Which of the crystals that contain germanium has the wanted minimum direct gap

I want to find, among 11 crystals that contain germanium, one with a minimum direct gap of 4.2 eV within 0.1 eV. Each candidate is calculated separately with LDA in Quantum ESPRESSO. The geometries come from a prior relaxation with r2SCAN.

For every candidate the mean atomic mass is known beforehand:

| candidate | mean atomic mass (u) |
|---|---|
| Hg2GeSe4 (I-4) | 112.8 |
| Ge2Sb2Se5 (Cm) | 87.1 |
| Si11Ge (Cm) | 31.8 |
| Ag4SiGeS6 (P1) | 60.4 |
| Si9Ge (R3m) | 32.5 |
| GeO2 (I-42d) | 34.9 |
| SiGeO4 (P6_3mc) | 27.5 |
| SiGeSn2O8 (I-4) | 38.8 |
| SiGe (P-6m2) | 50.4 |
| In2Ge2O7 (C2/m) | 44.3 |
| SrGe2O5 (P-1) | 39.1 |

Earlier results for crystals that contain germanium show that those with a higher mean atomic mass mostly have a smaller minimum direct gap. I use this to choose the next candidate. First I calculate SiGeSn2O8: 1.7 eV. Since that falls short, I pick SiGeO4, with the lower mean atomic mass of 27.5 u. Its result is 4.3 eV. The result is within the tolerance, so this is the crystal I wanted.